Selecting from crystals of space group Pm-3m for a required shear modulus

Using PBE in CP2K 2026.2, we calculate the shear modulus of 12 crystals of space group Pm-3m one after the other until one of them comes within 3 GPa of 13 GPa.

The table below gives the mean nearest-neighbour distance for each candidate, taken from earlier calculations.

```
candidate  mean nearest-neighbour distance (Å)
LuB6                                    1.8150
Li4BrCl3                                2.6330
Rb4Br3Cl                                3.4810
Sc3PbB                                  2.5354
RhRu3N                                  2.1661
Sn                                      3.1114
Li3AuO                                  2.1473
Sc3InN                                  2.4192
Ti3AlGe                                 2.5333
Ca3GeN                                  2.6292
Sc3AlC                                  2.4404
Sc3CdC                                  2.4693
```

In crystals of space group Pm-3m, as earlier results show, the shear modulus mostly decreases as the mean nearest-neighbour distance becomes larger. This served as our guide in the search.

First we calculate Sc3AlC and obtain 84 GPa. Since the value is too high, the next choice is Sn, with a larger mean nearest-neighbour distance of 3.1114 Å. Its result is 13 GPa. This is the crystal we were looking for, so the search ends here.